**Selecting from crystals of space group Immm by band gap**

The target is a band gap of 0.835 eV, within 0.080 eV. The candidates are 10 crystals of space group Immm. Each is calculated in turn with MS2 in VASP 6.6.1. The geometry of each crystal was first relaxed with PBE.

We already know the mean atomic mass of every candidate. The table lists these values.

| candidate | mean atomic mass (u) |
|---|---|
| SiGe3O8 | 31.2 |
| Hf3Ti2N5 | 70.1 |
| Y2InN3 | 55.8 |
| TiSiSn2O8 | 36.8 |
| HfTiSi2O8 | 34.2 |
| HfVB4 | 45.4 |
| TiTaSi2 | 71.2 |
| Sc2GaN3 | 33.6 |
| Sc2InN3 | 41.1 |
| Hf3Mo2N5 | 79.7 |

Among crystals of space group Immm, a higher mean atomic mass mostly goes with a smaller band gap. Earlier results show this. We use it to pick the next candidate. The first candidate is SiGe3O8. Its band gap comes out as 2.257 eV. The result lies above the target. So we move to a higher mean atomic mass. Y2InN3, with 55.8 u, gives 1.501 eV. Draw a straight line through the last two points. It meets the target near a mean atomic mass of 77.5 u. Hf3Mo2N5 is closest, at 79.7 u, and yields 0.000 eV. The last two results define a straight line. It reaches the target at a mean atomic mass of roughly 66.4 u. The nearest candidate left is Hf3Ti2N5, at 70.1 u, which gives 0.000 eV. Final step: no candidate qualifies. The results so far call for a mean atomic mass between 55.8 u and 70.1 u. The search rule points to the same range. None of the candidates not yet tried lies there. Of all four runs, the closest result was 1.501 eV, for Y2InN3.